Which of 10 crystals of space group P4/mmm that contain oxygen has a band gap of 1.92 eV, within 0.10 eV? I calculate the band gap with PW91 in SIESTA 5.4.2, one candidate at a time. From earlier calculations I already have the formation energy for every candidate:

```
candidate   formation energy (eV/atom)
Sr2NbSnO6                        −2.59
SrHf2PbO6                        −3.07
BaHfAl2O6                        −2.95
Ba2LaTi3O8                       −3.19
BaAl2PbO6                        −2.25
SrCaHf2O6                        −3.44
Sr2ZrNbO6                        −3.18
NaScNb2O6                        −2.63
Sr2ZrSnO6                        −2.80
Ba2SrHf3O9                       −3.53
```

Earlier results for crystals of space group P4/mmm that contain oxygen show that those with a higher formation energy mostly have a smaller value of band gap. I use this to choose the next candidate.

My first run is for NaScNb2O6, and the result is 0.00 eV. Since this falls short, the next candidate should have a lower formation energy. I choose SrHf2PbO6, at −3.07 eV/atom, and get 3.10 eV. A linear estimate from the last two results gives a formation energy of roughly −2.90 eV/atom. The closest remaining candidate is BaHfAl2O6 (−2.95 eV/atom), which yields 2.01 eV. That matches the target of 1.92 eV within the tolerance, and I stop after three runs.